## Finding the strain along [0001] under uniaxial stress that gives Ga3InTe2Se2 (P3m1) the desired density

The aim here is to find the strain along [0001] under uniaxial stress at which the density of Ga3InTe2Se2 (P3m1) reaches 5.21 g/cm³ within 0.01 g/cm³, using r2SCAN+D3(BJ)-ATM calculations in the unnamed code. Runs are available at -2, -1, 0, +1 and +2 % and at no other settings, which means the setting in question can only be one of these.

At 0 %, the first value obtained is 5.31 g/cm³. It is known that stretching a crystal usually lowers its density. With the current value too high, this pointed the search toward +2 %, and the run there gave 5.22 g/cm³. Since the value is within the tolerance, the search ends at this run, having used two runs in total.